This search looks for the share of Ga replaced by In that brings the band gap of GaS (P6_3/mmc) to 1.095 eV within 0.010 eV. All runs use r2SCAN+D3(BJ) in VASP. Before these calculations, all structures were relaxed with rev-vdW-DF2. Runs are possible at 0, 25, 62.5, 87.5 and 100 % only, so the answer has to be one of these settings.

A first run is made at 0 % and gives 1.855 eV. A value above the target came from the very first run, which used an extreme setting. Only the settings on the opposite side are left, and 25 % is tried next, giving 1.619 eV. Drawing a straight line through the last two results puts the target at about 81 %. Of the available settings, 87.5 % is nearest, and it gives 1.095 eV. That result lies close enough to 1.095 eV, so no further run is needed.

For reference, each run described above appears in the following table, in order of execution.

| share replaced (%) | band gap (eV) |
|---|---|
| 0 | 1.855 |
| 25 | 1.619 |
| 87.5 | 1.095 |